For PbS (rock salt), which shear strain between [110] and [001] gives a maximum zone-centre phonon frequency without LO shift of 87.7 cm⁻¹ within 0.5 cm⁻¹? Calculations with LDA in GPAW 26.7.0 decide. The admissible settings are 0, +1.5, +3 and +4.5 %, and no others.

Starting at +3 %: 84.4 cm⁻¹.

The result falls short of the target. To find the direction, a second run is made at 0 %, giving 76.8 cm⁻¹.

The linear estimate is about +4.3 %, and the nearest setting available is +4.5 %. It gives 87.7 cm⁻¹.

That meets the target of 87.7 cm⁻¹ within the tolerance, so no further run is needed.